We look among 9 crystals of space group Cmmm that contain tin for one whose volume per atom is 24.14 Å³, to within 0.40 Å³. Each candidate is calculated separately with PBE in VASP 6.6.1. The table lists the known mean atomic mass of each candidate.

\begin{tabular}{lr}
\hline
candidate & mean atomic mass (u) \\
\hline
Ge3SnS4 & 58.10 \\
ZrSnO4 & 45.66 \\
Ge3SnTe4 & 105.88 \\
DyNiSn4 & 116.01 \\
GeSnS4 & 53.26 \\
Ge3SnO4 & 50.07 \\
Lu3Mn2CoSn6 & 117.16 \\
Ge3SnSe4 & 81.56 \\
Sm3Co2Sn7 & 116.66 \\
\hline
\end{tabular}

Earlier results for crystals of space group Cmmm that contain tin show that those with a higher mean atomic mass mostly have a larger volume per atom. That guides the choice here. The first crystal calculated is GeSnS4. Result: 22.44 Å³. Since that is too low, we pick a crystal with a higher mean atomic mass, namely Ge3SnS4 at 58.10 u. It gives 21.28 Å³. Ge3SnS4 moves us away from the target instead of toward it. The mean atomic mass alone does not settle it. We go on searching. Since that is too low, we pick a crystal with a higher mean atomic mass, namely Ge3SnSe4 at 81.56 u. It gives 23.97 Å³. So this is the crystal we were looking for.